Which value of the thickness of a film with (11-20) faces gives HfSiC2 (R3m) the required surface energy

Here is a search problem. For HfSiC2 (R3m), at which thickness of a film with (11-20) faces does the surface energy come to 1.730 J/m² within 0.020 J/m²? The runs use PET-OMAD-S in UPET. The available settings are limited to 5, 6.6, 8.3 and 9.9 Å.

Run one is at 9.9 Å and yields 1.417 J/m². We began at one end of the range and got a value below the target. The search can only continue in one direction now. Trying 6.6 Å gives 1.565 J/m². Still short of the target after a step in the right direction. We try 5 Å, further on, and get 1.738 J/m². We are within the tolerance now, and the search stops.